The question is at which biaxial strain in the (0001) plane the minimum direct gap of Rb2PtC2 (P-3m1) reaches 0.95 eV, within 0.01 eV. We answer it with PBEsol calculations in VASP 6.6.1. The settings we can actually compute are -1.5, 0, +1.5 and +3 %, and no others.

The first run, at 0 %, gives 1.05 eV. Too high, and with a single point the direction is unclear. A second run at +1.5 % gives 1.00 eV.

Drawing a line through the last two points puts the target near +3.0 %. We take +3 %, the closest option, and get 0.95 eV. That lands within the tolerance around the target 0.95 eV, and we stop.